Aim: find the strain along [001] under uniaxial stress at which BaZrN2 (P4/nmm) has a band gap of 2.459 eV, within 0.008 eV. Method: DSH, run in VASP. The structures had been relaxed beforehand with HSE06. No setting other than -1.5, 0, +1.5 and +3 % can be run.

Starting at 0 %, the value comes out at 2.355 eV. Too low. The direction is not yet known, so a second run is made at +1.5 %. It gives 2.403 eV. On a linear estimate the target lies at about +3.2 %. The nearest setting that can be used is +3 %. It gives 2.459 eV. That meets the target of 2.459 eV within the tolerance, so no further runs are needed.